**Finding the biaxial strain in the (111) plane that gives Cu3Pt (Cu3Au type) its target minimum optical phonon frequency**

We want the biaxial strain in the (111) plane at which the minimum optical phonon frequency of Cu3Pt (Cu3Au type) comes to 128 cm⁻¹, give or take 1 cm⁻¹. Calculations with r2SCAN in the unnamed plane-wave code should tell us. The choice is restricted to the settings we can actually run, which are -0.75, 0, +0.75 and +1.5 %.

Our first run is at 0 %. It comes out at 138 cm⁻¹. Too high so far. One run is not enough to know which way to go, so a second one at -0.75 % follows, giving 140 cm⁻¹.

The last step went the wrong way, so the next run is on the other side, at +0.75 %. It gives 134 cm⁻¹. Still short of the target after a step in the right direction, we continue to +1.5 %, which gives 129 cm⁻¹. Good enough: it is inside the tolerance band around 128 cm⁻¹, so no further runs are needed.